Suppose we want a crystal with a substitution energy of 1.69 eV, give or take 0.10 eV, among 14 point defects in crystals that contain aluminium. We calculate the substitution energy of the candidates one by one with HSE06, using the unnamed code.

Earlier calculations already give the change in volume per atom of each candidate, as listed in the following table.

```
candidate    crystal structure                      defect  change in volume (%)
Al5Mo                   P6_322   W-doped, cell of 36 atoms                   0.0
ZnAl2O4                 spinel  As-doped, cell of 28 atoms                   3.4
Sr2AlGa3Au4               C222  In-doped, cell of 30 atoms                   1.5
AlPt2                     Pnma  Sn-doped, cell of 24 atoms                   2.2
Al4SeC2S                   I-4  Cl-doped, cell of 64 atoms                  -0.3
AlP                  NiAs type  Sn-doped, cell of 72 atoms                   0.9
Al3Rh2Ru                P4/mmm  Pb-doped, cell of 24 atoms                   3.3
CaAl2O4                 P2_1/m  Ti-doped, cell of 56 atoms                   1.3
Ti2AlC                P6_3/mmc   O-doped, cell of 32 atoms                  -1.0
AlCu                      C2/m  Hg-doped, cell of 30 atoms                   1.5
AlGa8Ni6                   R-3  Ge-doped, cell of 30 atoms                  -0.1
Al2Pt             antifluorite  Mn-doped, cell of 24 atoms                   1.4
AlPt3                   I4/mcm  Ga-doped, cell of 32 atoms                   0.2
TiAl5Ru6                  Cmmm  In-doped, cell of 36 atoms                   1.4
```

A useful guide here comes from earlier results for point defects in crystals that contain aluminium. In these, a larger change in volume per atom is mostly found together with a higher substitution energy, and we chose candidates accordingly.

The first candidate is Ti-doped CaAl2O4, and its substitution energy comes out as 0.95 eV.

The result is below the target. Following the rule of thumb, we turn to a larger change in volume per atom and try In-doped Sr2AlGa3Au4 (1.5 %), which gives 0.81 eV.

The result for In-doped Sr2AlGa3Au4 does not fit the rule of thumb, since it lies further from the target than before. More than the change in volume per atom must play a part, so we keep searching. We need to bring the value up, so the next crystal should have a larger change in volume per atom. We pick Sn-doped AlPt2 (2.2 %) and get 1.70 eV.

So this is the crystal that was sought, and the search ends at this point.